Searching crystals with the wurtzite structure for a given minimum direct gap

Among 9 crystals with the wurtzite structure, I look for one with a minimum direct gap of 6.0 eV, allowing 0.2 eV either way. Each candidate is calculated separately with G0W0@LDA in ABINIT 10.8.3. For the structures themselves I relied on a prior relaxation with r2SCAN.

As a guide, here is the known mean atomic mass of each candidate.

| candidate | mean atomic mass (u) |
|---|---|
| ZnS | 49 |
| AlP | 29 |
| AlN | 20 |
| InP | 73 |
| SiC | 20 |
| AlAs | 51 |
| GaAs | 72 |
| SiGe | 50 |
| MgO | 20 |

For crystals with the wurtzite structure, earlier results suggest that the minimum direct gap is mostly smaller where the mean atomic mass is higher. I let this guide the search.

My first calculation is for InP, and it gives 1.2 eV. Too low, so the next candidate should have a lower mean atomic mass. I pick AlN, with 20 u, which gives 5.9 eV. With this crystal I have found the one with 6.0 eV, after two runs in all.